Sifting through crystals that contain niobium in pursuit of a given volume per atom

Calculations with OFR2 in VASP, made one candidate at a time, are used to find which of 16 crystals that contain niobium reaches a volume per atom of 15.0 Å³, within 0.3 Å³.

Each candidate comes with a known mean atomic mass, listed here:

```
candidate            mean atomic mass (u)
Nb4C3N (Fmm2)                        52.7
Nb6AlSb (Pm-3)                       88.3
Nb7W (I4/mmm)                       104.3
Nb3Au2 (I4/mmm)                     134.5
TiNb3Al12 (Im-3m)                    40.6
NaNbO3 (P4mm)                        32.8
Nb2Al3Pt (P6_3/mmc)                  77.0
ZrNb2WN4 (P3m1)                      64.6
Nb3Sb (Pm-3n)                       100.1
KSrNb2O6 (P4/mmm)                    40.9
Sr2NbAlO6 (Fm-3m)                    39.1
NbGaO4 (P2/c)                        37.8
Ti2Nb (Cmcm)                         62.9
Nb2CN (Imm2)                         53.0
Nb7V (I4/mmm)                        87.7
HfNbSi (Ima2)                        99.8
```

Among crystals that contain niobium, a higher mean atomic mass has usually gone hand in hand with a larger volume per atom. That pattern steers the search.

The first candidate is Nb3Sb, with a volume per atom of 18.1 Å³. To bring the value down, the next choice has a lower mean atomic mass: ZrNb2WN4, at 64.6 u, giving 10.7 Å³. A straight line through the last two points suggests a mean atomic mass near 85.2 u. Of those left, Nb7V (87.7 u) comes closest, and yields 17.1 Å³. A linear estimate from the two latest results places the target at about 80.1 u in mean atomic mass. Nb2Al3Pt, at 77.0 u, is the closest remaining candidate, giving 15.4 Å³. That brings the search to a close, empty-handed. Both the rule used to pick candidates and the results in hand indicate that the crystal sought would have a mean atomic mass in the range from 64.6 u to 77.0 u. There is, though, no candidate yet to be tried within that range. Across all four runs, the nearest figure was 15.4 Å³, for Nb2Al3Pt.